There are 10 crystals of space group Pc to choose from. We want one with a formation energy of -0.703 eV/atom, give or take 0.040 eV/atom. We calculate one candidate at a time with r2SCAN in VASP.

The following table gives the mean nearest-neighbour distance of every candidate, taken from earlier calculations.

| candidate | mean nearest-neighbour distance (Å) |
|---|---|
| ZnCd2HgS4 | 2.439 |
| Ag4TeSe | 2.760 |
| Cd2Pb2TeSe2S | 2.802 |
| Mg2SiGeN4 | 1.838 |
| MgZnCl4 | 2.284 |
| HfWO4 | 2.047 |
| Li2MgSnS4 | 2.412 |
| ZrWSe4 | 2.562 |
| Li2ZnSnS4 | 2.368 |
| ZrSnS4 | 2.554 |

The choice was guided by earlier results for crystals of space group Pc. In that group, those with a larger mean nearest-neighbour distance mostly have a higher formation energy. First we calculate Li2ZnSnS4. It gives -1.070 eV/atom. Since the result is too low, we look for a larger mean nearest-neighbour distance. ZrSnS4 has 2.554 Å. Its result is -0.985 eV/atom. This is too low. So we pick a crystal with a larger mean nearest-neighbour distance: ZrWSe4, with 2.562 Å. It gives -0.679 eV/atom. This result is within the tolerance, so the search is over. This is the crystal we wanted.